### Setting the density of ZrPbS (P4/nmm) by pressure

This search uses PBE in SIESTA to find out at which pressure the density of ZrPbS (P4/nmm) comes to 8.183 g/cm³, within 0.007 g/cm³. Runs can be done only at 0, 0.5, 1 and 1.5 GPa, and at no other settings.

We start at 0 GPa, which gives 8.088 g/cm³. So far the result is too low, and pressure raises the density. That points to 0.5 GPa, and the run there gives 8.135 g/cm³. A linear estimate from the last two runs points to about 1.01 GPa. The closest setting we can use is 1 GPa, and it gives 8.181 g/cm³. That falls within tolerance, which finishes the search in three runs.